To find a maximum zone-centre phonon frequency without LO shift of 446.57 cm⁻¹, within 20.00 cm⁻¹, among 16 crystals that contain phosphorus, we evaluate the candidates one at a time with PBEsol in VASP. The following table gives the known mean atomic mass of all candidates.

```
candidate           mean atomic mass (u)
In3As2P (I-4m2)                    87.55
Nb3AsP2 (Fdd2)                     69.26
K2Be2AsP (P-6m2)                   33.69
NaTi2PC (P4mm)                     32.34
Al2InAsP2 (I-4m2)                  50.94
AlIn2As2P (Imm2)                   72.91
Al2Ga3P4N (R3m)                    40.10
Mg3Ag2P2S (P4/mmm)                 47.83
Al4Sb3P (P-4m2)                    63.02
PdP2 (C2/c)                        56.12
NaPN2 (I-42d)                      20.49
GaIn4As4P (Imm2)                   85.97
GaIn3As2P2 (Pmm2)                  78.25
InP (I4/mcm)                       72.90
NaLi5P2 (P3m1)                     14.95
GaIn3Sb2AsP (Pmm2)                 95.45
```

Earlier results indicate that, within crystals that contain phosphorus, the maximum zone-centre phonon frequency without LO shift is mostly lower where the mean atomic mass is higher. This trend guides the selection.

The search starts with GaIn3Sb2AsP, whose maximum zone-centre phonon frequency without LO shift comes out at 298.27 cm⁻¹. Since the value is too low, the search moves to GaIn3As2P2, whose mean atomic mass is lower at 78.25 u. Its result is 325.45 cm⁻¹. The result falls short of the target. We turn to a crystal with a lower mean atomic mass, Nb3AsP2 with 69.26 u, and obtain 399.88 cm⁻¹. A straight line through the last two results puts the target at a mean atomic mass of about 63.62 u. Of the candidates left, Al4Sb3P comes nearest with 63.02 u, and it gives 375.52 cm⁻¹. Against expectation, Al4Sb3P lands further from the target. The mean atomic mass alone does not govern the result, so we keep searching. To raise the result, the next candidate is PdP2, whose mean atomic mass of 56.12 u is lower. It gives 458.44 cm⁻¹. The search therefore ends with this crystal, after five runs.